The density of TaCrMo2N4 (P-6m2) should come to 10.27 g/cm³, within 0.01 g/cm³. I search over the strain along [11-20] under uniaxial stress, with r2SCAN in VASP 6.6.1. I can only run the calculation at -2.25, -1.5, -0.75 and 0 %.

I start at 0 %. It gives 10.23 g/cm³.

The value so far is too low. Since stretching a crystal usually lowers its density, I moved to -0.75 %, which gave 10.27 g/cm³.

That is within the tolerance, so I stop here.